The task: find, among 13 crystals that contain zirconium, a crystal whose maximum zone-centre phonon frequency without LO shift comes within 20.0 cm⁻¹ of 658.3 cm⁻¹. UPET computes one candidate after the other with PET-MAD-S 1.6. Earlier work has calculated the mean nearest-neighbour distance for all candidates. The table lists them.

```
candidate            mean nearest-neighbour distance (Å)
CaZrPd4Bi2 (R-3m)                                   2.77
ZrPtGe2 (Pmn2_1)                                    2.58
Zr2GeSn (P3m1)                                      2.83
Zr4Ge3Sn (P3m1)                                     2.70
ZrTi3Si4Ge4 (C2)                                    2.57
Zr3C2 (P-3m1)                                       2.29
SrZrN2 (R-3m)                                       2.37
Zr2Si3Ge4C (R3m)                                    2.30
Zr2CN (P-3m1)                                       2.32
ZrV3Si4 (Pm)                                        2.45
ZrHfB2 (P4/mmm)                                     2.43
Zr3Nb2C5 (I4/mmm)                                   2.27
Zr2NbMo2C5 (I4/mmm)                                 2.21
```

For crystals that contain zirconium, earlier results link the two properties in opposite directions: where the mean nearest-neighbour distance is larger, the maximum zone-centre phonon frequency without LO shift is mostly lower. That pattern steers the search. The search starts with ZrV3Si4. Its maximum zone-centre phonon frequency without LO shift is 486.1 cm⁻¹. Since the value lies below the target, we choose Zr3Nb2C5 for its smaller mean nearest-neighbour distance, 2.27 Å. Its result is 617.0 cm⁻¹. A linear estimate from the last two results points to a mean nearest-neighbour distance near 2.21 Å. The closest candidate left is Zr2NbMo2C5, at 2.21 Å, which yields 660.4 cm⁻¹. This is the crystal the search is after, found after three runs.